Our question concerns NbWMo2S8 (Cm): for which pressure is its volume per atom equal to 16.51 Å³, within a tolerance of 0.07 Å³? We answer it by calculation, using the unnamed plane-wave code with PBE+D3(BJ). It should be kept in mind that runs are possible at 0, 1.5, 3, 4.5 and 6 GPa and at no other settings.

To begin with, we try 1.5 GPa, and the result is 17.14 Å³. The value so far is too high. We know that pressure lowers the volume per atom, so the next setting to try is 3 GPa. It gives 16.78 Å³. A straight line through the last two results reaches the target at about 4.1 GPa. The nearest available setting is 4.5 GPa, which gives 16.48 Å³. The value agrees with the target of 16.51 Å³ within the tolerance, which concludes the search after three runs.